# AlN (zinc blende): finding the share of Al replaced by Sc that gives the wanted Young's modulus

Our target is a Young's modulus of 205.4 GPa for AlN (zinc blende), within 9.0 GPa. We vary the share of Al replaced by Sc and calculate each setting with optB86b-vdW in VASP 6.6.1. At present the workflow accepts just the settings 0, 25, 50, 75 and 100 %.

We begin with a run at 100 %, which gives 118.3 GPa.

At the outermost setting the first run gives a value that is too low. The remaining candidates all lie on one side, and the next run, with 50 %, gives 157.2 GPa.

We move in the right direction but fall short, so the next run is at 0 %, further on. It yields 303.4 GPa.

Drawing a straight line through the last two results, we expect the target at about 34 %. The closest setting we can use is 25 %, which gives 211.6 GPa.

That meets the tolerance, and the search for 205.4 GPa ends here.